Search among films with (001) faces for a given ionisation energy

Target: an ionisation energy of 8.4 eV, within 0.1 eV. Candidates: 11 films with (001) faces. Method: PBE in GPAW, one candidate at a time. Below is the band gap for each candidate. These values come from earlier calculations.

| candidate | crystal structure | film | band gap (eV) |
|---|---|---|---|
| TiGe2O6(001) | C2 | 11.7 Å | 3.60 |
| TlI(001) | rock salt | 7.1 Å | 2.81 |
| AlGaS3(001) | C2/m | 13.8 Å | 1.39 |
| NaVO3(001) | C2/c | 5.6 Å | 3.13 |
| Ba2Sr3O5(001) | – | 13 Å, Ba at the surface | 1.26 |
| BaAg2SnS4(001) | I222 | 4.2 Å | 1.90 |
| AlN(001) | rock salt | 4.0 Å | 2.90 |
| BiAsO4(001) | I4_1/a | 8.9 Å | 2.51 |
| Ag2Te(001) | P2_1/c | 7.7 Å | 0.50 |
| Si(001) | Cmcm | 12.8 Å, H-capped | 0.57 |
| InAs(001) | Pa-3 | 3.8 Å | 1.70 |

The choice follows a trend seen in earlier results for films with (001) faces. When the band gap is larger, the ionisation energy is mostly higher too.

1. We start with BaAg2SnS4(001). It gives 5.7 eV.
2. This falls short. The next candidate, TiGe2O6(001), has a larger band gap of 3.60 eV. Its result is 8.4 eV.

This crystal meets the target of 8.4 eV. The search ends here.